# Tuning the minimum direct gap of MgSiAs2O8 (Amm2) through the strain along [010] under uniaxial stress

At which strain along [010] under uniaxial stress does the minimum direct gap of MgSiAs2O8 (Amm2) reach 2.09 eV, within 0.01 eV? Calculations with PBEsol in VASP should answer this. The available settings are -2, -1, 0, +1 and +2 %, and no others.

At -1 %, the result is 2.22 eV.
That is too high. One run alone does not tell which way to go, so the next is at -2 %. It gives 2.28 eV.
Drawing a straight line through the last two results gives roughly +1.2 %. The nearest setting we can use is +1 %, and it gives 2.09 eV.
That is within the tolerance, so the search stops here.